Which of 11 germanium-doped crystals that contain sulfur has a gap between filled and empty levels of 0.906 eV, within 0.080 eV? The gap between filled and empty levels is calculated for one candidate at a time with PBEsol in the unnamed code.

The following table gives the distance to the site's neighbours of the candidates. The values come from earlier calculations.

| candidate | crystal structure | defect | mean distance to neighbours (Å) |
|---|---|---|---|
| SiS2 | I-42d | Ge-doped, cell of 48 atoms | 2.23 |
| InS | – | Ge-doped, sheet, cell of 36 atoms | 2.49 |
| SnS2 | Fd-3m | Ge-doped, cell of 48 atoms | 2.43 |
| SrCu2SiS4 | I-42m | Ge-doped, cell of 32 atoms | 2.22 |
| In2Ag2Se3S | C2 | Ge-doped, cell of 32 atoms | 2.49 |
| MgCu2SiS4 | Pmn2_1 | Ge-doped, cell of 32 atoms | 2.24 |
| PbSb2S3O3 | Cm | Ge-doped, cell of 27 atoms | 1.86 |
| CdCu2SiS4 | Pmn2_1 | Ge-doped, cell of 32 atoms | 2.25 |
| CuSbS2 | Pnma | Ge-doped, cell of 32 atoms | 2.51 |
| BeAg2SiS4 | I-4 | Ge-doped, cell of 40 atoms | 2.24 |
| Ag3AsS4 | Pmn2_1 | Ge-doped, cell of 32 atoms | 2.24 |

Among germanium-doped crystals that contain sulfur, a larger distance to the site's neighbours has in earlier results mostly gone together with a smaller gap between filled and empty levels. The search draws on this tendency. A first calculation for Ge-doped InS gives a gap between filled and empty levels of 0.000 eV. Too low a result points to a crystal with a smaller distance to the site's neighbours. The choice is Ge-doped MgCu2SiS4, with 2.24 Å. It yields 1.367 eV. A straight line through the last two results puts the target at a distance to the site's neighbours of about 2.32 Å. Among the remaining candidates, Ge-doped CdCu2SiS4 comes nearest with 2.25 Å, and it gives 0.881 eV. The result falls within the tolerance around the target. This crystal is therefore the one looked for, found after three runs.